## Lattice parameter a of Si2Ge2SnC (P3m1) as a function of pressure

At which pressure does the lattice parameter a of Si2Ge2SnC (P3m1) equal 3.13 Å, within 0.01 Å? LDA calculations in GPAW 26.7.0 are used to answer this. Runs are available at 0, 2, 4 and 8 GPa and at no intermediate or further settings.

At 0 GPa, the first calculation gives 3.16 Å. It is known that pressure usually shortens the lattice parameters. With the current value too high, this points to 4 GPa as the next setting. The run gave 3.11 Å.

Drawing a straight line through the last two points puts the target near 2.4 GPa. The run at 2 GPa, the nearest available setting, gives 3.13 Å. This meets the target within the tolerance. The search stops here, with three runs made in total.